## Adjustment of strain along [001] under uniaxial stress to obtain a given band gap in Ta2PbO6 (Pnma)

This section determines the strain along [001] under uniaxial stress at which the band gap of Ta2PbO6 (Pnma) reaches 2.565 eV, within 0.007 eV. The question is answered by calculations with PBEsol in Quantum ESPRESSO 7.5. For this purpose, computations are limited to the values -0.8, 0, +0.8 and +1.6 %.

The first run, at 0 %, gives 2.608 eV. The result lies above the target. Since one run alone does not show which way to go, a further calculation follows at +1.6 %. It yields 2.700 eV. According to a linear estimate from the last two runs, the target lies at about −0.75 %. The calculation is carried out at −0.8 %, the nearest available setting, and produces 2.566 eV. The result is therefore close enough to the target of 2.565 eV, and the search ends after three runs.